## Locating the biaxial strain in the (010) plane that yields a desired band gap for GeSnSe2 (Pmn2_1)

For GeSnSe2 (Pmn2_1), we vary the biaxial strain in the (010) plane until the band gap matches 0.58 eV to within 0.02 eV, calculated with rev-vdW-DF2 in VASP. No setting other than 0, +1.2, +2.4 and +3.6 % can be sampled.

The first run, at 0 %, gives 0.44 eV. The first run used a setting at one end of the available range and gave a value below the target, so only settings on one side remain. The next run, at +1.2 %, gives 0.58 eV. The result is close enough to the target of 0.58 eV, so no further runs are needed.